Adjusting thickness of a film with (10-10) faces to reach a target ionisation energy in InAs (wurtzite)

For InAs (wurtzite), the thickness of a film with (10-10) faces is sought at which the ionisation energy equals 4.97 eV to within 0.01 eV. The calculations employ PBEsol+D3 and were run in SIESTA. Calculations can be carried out only at the following settings: 3.7, 7.4, 11.2 and 14.9 Å.

The initial run was made at 7.4 Å and produced 4.88 eV. As the value is too low and the direction of the dependence is not yet known, a second run followed at 11.2 Å, with the result 4.83 eV. The last step went in the wrong direction, so the next run was made on the other side, at 3.7 Å. It gave 4.97 eV. This lies within the tolerance of the target, and the search is concluded after three runs.

A summary of every run described above follows, listed in the order in which the runs were completed.

| thickness (Å) | ionisation energy (eV) |
|---|---|
| 7.4 | 4.88 |
| 11.2 | 4.83 |
| 3.7 | 4.97 |